### Search over biaxial strain in the (001) plane for a chosen volume per atom of ZnSe (zinc blende)

Which biaxial strain in the (001) plane gives ZnSe (zinc blende) a volume per atom of 22.13 Å³, within 0.03 Å³? Each run is a PBEsol calculation in VASP. The available settings are -1.5, -0.75, 0, +0.75 and +1.5 %, and no runs can be made at other values.

Starting at 0 %, the result is 22.40 Å³.

So far the result is too high. Because stretching a crystal usually gives it more volume, the search moves to -1.5 %. The result there is 22.13 Å³. This meets the target within the tolerance, and no further runs are needed.